The question addressed here is at which biaxial strain in the (001) plane the in-plane stress of W3MoO12 (P4/mmm) reaches −5.1 GPa, within 0.7 GPa, and calculations with SevenNet 0.13.0 at the SevenNet-0 level are used to answer it. In practice this question can only be addressed at -1, -0.5, +0.5 and +1 %, since these are the only settings at which runs are possible.

The first run, at −0.5 %, gives −3.1 GPa.

The result so far was too high, and since more stretching needs more tensile stress, the next run used −1 %, which gave −6.4 GPa. Although the neighbouring settings −1 % and −0.5 % bracket the target of −5.1 GPa, neither result lies within the tolerance, so no setting meets the requirement. Of the two, −1 % comes closest with −6.4 GPa, and linear interpolation places the target at about −0.80 %.